The question was at which pressure the mean nearest-neighbour distance of HfI2F2 (Cmmm) reaches 2.3218 Å, within 0.0007 Å. I answered it with vdW-DF-C09 calculations in SIESTA. For the setting itself, the options are limited to 0, 0.5, 1 and 1.5 GPa.

I started at 0 GPa, which gave 2.3272 Å. With the current value too high, and given that pressure usually brings the atoms closer together, the sensible next step was 1 GPa. It produced 2.3173 Å. A straight line through the last two runs reaches the target at about 0.55 GPa. The nearest setting available is 0.5 GPa, which gave 2.3222 Å. Since that falls inside the tolerance, no further runs were needed. In total it took three runs.